In this example we had 11 crystals of four elements and wanted to find one with a Young's modulus of 426.3 GPa, within 10.0 GPa. We calculated the Young's modulus with PET-MAD-S 1.6 in UPET, one candidate at a time. Before starting, we collected the volume per atom of every candidate from earlier calculations, as shown in the following table.

| candidate | volume per atom (Å³) |
|---|---|
| CsHfTlF6 (P3m1) | 18.4 |
| TaNb3As4P4 (Cm) | 17.2 |
| TaWMoP3 (P3m1) | 14.9 |
| ZrHf2NbN4 (Cmmm) | 11.6 |
| RbMgInP2 (P-4m2) | 30.7 |
| Al5SbAs3P3 (Cm) | 22.4 |
| TiW2MoSi5 (Cm) | 13.9 |
| YSc2InN4 (P4mm) | 12.6 |
| Zn2HgTe2Se (P3m1) | 28.8 |
| HfTi5C3N3 (Cm) | 10.2 |
| AlGa4P4N (Cm) | 18.1 |

We used a trend seen in earlier results for crystals of four elements: those with a larger volume per atom mostly had a lower Young's modulus. This guided which candidate we picked. Our first calculation was for TaNb3As4P4, which gave 198.9 GPa. This was too low, so next we chose a crystal with a smaller volume per atom: HfTi5C3N3, whose volume per atom is 10.2 Å³. It gave 431.6 GPa. This was the crystal we had been looking for, so the search stopped here.